Which of 13 crystals that contain silicon has a band gap of 6.00 eV, within 0.20 eV? The band gap is calculated with PBE in GPAW with local orbitals, one candidate at a time. Structures were not relaxed with the method used here but earlier, with PBEsol. For every candidate, the mean atomic mass is already available:

| candidate | structure | mean atomic mass (u) |
|---|---|---|
| Si11Sn | Cm | 35.6 |
| Si2C | Fd-3m | 22.7 |
| Ti2SiSnO8 | Pmmm | 30.9 |
| ZrSiSe4 | P-4m2 | 72.5 |
| HfTiSiGeO8 | I-4m2 | 37.9 |
| MgSiN2 | Pna2_1 | 20.1 |
| TiSi3O8 | Cmmm | 21.7 |
| TiCo6SiGe5 | P6mm | 61.0 |
| Sc2Si2O7 | C2/m | 23.5 |
| CoSi | P2_13 | 43.5 |
| ZrHfTi2Si8 | Cm | 49.2 |
| SiO2 | P4_12_12 | 20.0 |
| ZrTiSi4 | Amm2 | 41.9 |

To pick the next candidate, we use a trend seen in earlier results for crystals that contain silicon: a higher mean atomic mass mostly comes with a smaller band gap.

The first candidate is TiCo6SiGe5, with a band gap of 0.00 eV.

Since the result is too low, we pick a crystal with a lower mean atomic mass, namely SiO2 (20.0 u), and get 6.00 eV.

The search among the candidates therefore ends with this crystal, whose result lies within the tolerance.